At which pressure does the lattice parameter a of MgSe (rock salt) reach 5.4025 Å, within 0.0070 Å? I answer this with PBEsol calculations in CP2K. The available settings are 0, 1.5, 3, 4.5 and 6 GPa, and I have no runs between them.

I start at 0 GPa, which gives 5.5227 Å.

The last result was too high. Since pressure usually shortens the lattice parameters, the target lies toward 3 GPa, and that run gave 5.4414 Å.

The last two runs, joined by a straight line, point to about 4.4 GPa. I take 4.5 GPa as the nearest setting and obtain 5.4058 Å.

With this, the search is done. The result is within the tolerance, and it took three runs.

For reference, here are all of these runs in the order in which I carried them out.

```
pressure (GPa)   a (Å)
0               5.5227
3               5.4414
4.5             5.4058
```